### Solution: a crystal among crystals that contain phosphorus with a set band gap

The task is to find, among 14 crystals that contain phosphorus, one whose band gap is 4.887 eV to within 0.050 eV. Each candidate is calculated separately with PBEsol in SIESTA 5.4.2. These calculations use structures that had already been relaxed with PBE.

Each candidate's mean atomic mass is already available, as the table shows.

```
candidate   structure  mean atomic mass (u)
Al6Sb2AsP3         C2                  47.8
La2Be3As3P       Amm2                  62.3
Al5SbAs3P        Imm2                  51.2
Ga2AsP           P3m1                  61.3
LuSbPNF2         Pmm2                  63.3
CsCrP2Se7          C2                  72.7
TaNbMo2P4        Pmm2                  73.7
Al6Sb2As3P         Cm                  55.1
GaInSbP           R3m                  84.3
Al3GaAs3P         R3m                  50.8
Al3B2As3P2        R3m                  38.9
CaMgZr2P4      P4/mmm                  46.3
RbPH2O4        P2_1/m                  22.8
Al2GaInP4          Cm                  45.3
```

For crystals that contain phosphorus, earlier results show that mean atomic mass and band gap mostly move in opposite directions: a higher mean atomic mass usually means a smaller band gap. The choice follows from this. The first candidate is TaNbMo2P4, with a band gap of 0.000 eV. The result is below the target. We therefore turn to a crystal with a lower mean atomic mass, namely RbPH2O4 (22.8 u), and obtain 4.918 eV. No further crystals need to be checked, since this one is within the tolerance of the target.